For CoNiPt (Imm2), the strain along [100] under uniaxial stress giving a Fermi velocity of 3.255 ×10⁵ m/s, within 0.006 ×10⁵ m/s, was sought. The runs used PBEsol in VASP. Runs were available for -0.75, 0, +0.75 and +1.5 %, and only for these.

A first run was made at 0 %. It gave 3.225 ×10⁵ m/s. A second run was made at +1.5 %, because the value was too low and one run did not show the direction. This run gave 3.143 ×10⁵ m/s. From the last two runs, a linear estimate placed the target near -0.55 %. Since -0.75 % was the closest available setting, it was used, giving 3.257 ×10⁵ m/s. The result lay within the tolerance of the target, so no further runs were made.